The pressure is sought at which In5CuAgSn (P4mm) has a volume per atom of 22.55 Å³ within 0.03 Å³. Each run is an r2SCAN calculation in VASP. The choice of setting is restricted to 0, 0.5, 1 and 1.5 GPa.

The first run, at 0 GPa, gives 22.76 Å³. With the value too high and given that pressure lowers the volume per atom, the next run uses 0.5 GPa. It gives 22.54 Å³. This meets the target within the tolerance, and no further runs are needed.